HfTiO4 (I-4m2): volume per atom against strain along [001] under uniaxial stress

At which strain along [001] under uniaxial stress does the volume per atom of HfTiO4 (I-4m2) reach 13.45 Å³, to within 0.01 Å³? Calculations with RPBE in GPAW answer this. No setting other than 0, +1, +2 and +3 % can be run.

Starting at 0 %, the value comes out at 13.34 Å³. So far the result is too low. It is known that stretching a crystal usually gives it more volume. The search therefore moves to +2 %, which gives 13.43 Å³.

Still short of the target, so the search continues in the same direction to +3 %, giving 13.48 Å³. No available setting reaches 13.45 Å³ within the tolerance. The target sits between the neighbouring settings +2 % and +3 %, and a straight line between their results meets it at about +2.4 %. The nearer of the two is +2 %, which gives 13.43 Å³.

The runs so far, listed in the order in which they were carried out.

| strain (%) | volume per atom (Å³) |
|---|---|
| 0 | 13.34 |
| 2 | 13.43 |
| 3 | 13.48 |